We search among 14 crystals that contain lanthanum for one with a volume per atom of 15.5 Å³ within 0.7 Å³, computing one candidate at a time with SevenNet-l3i5 in SevenNet.

Each candidate comes with a known mean atomic mass, as listed here:

| candidate | structure | mean atomic mass (u) |
|---|---|---|
| La2ScAlO6 | Cm | 45 |
| LaYNb2O8 | C2 | 45 |
| La2CoNiSe6 | R-3 | 87 |
| LaAl2FeO6 | Fm-3m | 34 |
| KLaIrO4 | I4mm | 62 |
| La3AlO6 | P3m1 | 54 |
| LaTaPb2O6 | Pmm2 | 83 |
| La3Pt2 | R-3 | 161 |
| LiLaTi2O6 | P4/mmm | 34 |
| La3ZrO | Pm-3m | 105 |
| CaLaSn2O6 | R32 | 51 |
| LaGaO3 | P6_3/mmc | 51 |
| La3YO | Pm-3m | 104 |
| LaTiAl2O6 | P-3m1 | 34 |

Earlier results for crystals that contain lanthanum show that those with a higher mean atomic mass mostly have a larger volume per atom. This guides the choice of the next candidate. We start with LaGaO3. The calculation gives 14.4 Å³. Too low. Next comes La3AlO6, with a higher mean atomic mass of 54 u. We obtain 14.9 Å³. The result lies within the tolerance. We take this crystal as the answer and end the search.